We look for a minimum direct gap of 4.371 eV, within 0.070 eV, among 8 films with (010) faces that contain fluorine. Each candidate is calculated separately. The method is PBEsol, the program Quantum ESPRESSO.

Earlier calculations give the mean nearest-neighbour distance of each candidate. The table below lists them.

| candidate | crystal structure | film | mean nearest-neighbour distance (Å) |
|---|---|---|---|
| CaZnF4(010) | Cmmm | 10.6 Å | 2.07 |
| PbF2(010) | Pnma | 7.7 Å | 2.35 |
| CaF2(010) | – | 7 Å, F at the surface | 2.23 |
| CaPbF4(010) | P2_1/m | 3.8 Å | 2.26 |
| CsSO2F(010) | Pnma | 12.6 Å | 1.85 |
| Ca2BrF3(010) | – | 7 Å, Br at the surface | 2.32 |
| Ca2ClF3(010) | – | 7 Å, Cl at the surface | 2.29 |
| ZnCdF4(010) | Cmmm | 14.0 Å | 2.07 |

Earlier results for films with (010) faces that contain fluorine show a pattern. Those with a larger mean nearest-neighbour distance mostly have a larger minimum direct gap. We use this to choose the next candidate.

The search begins with Ca2ClF3(010), which gives 6.036 eV. The value is above the target. Next comes CaZnF4(010), whose mean nearest-neighbour distance is smaller at 2.07 Å. The result is 4.318 eV. With this crystal the search is complete.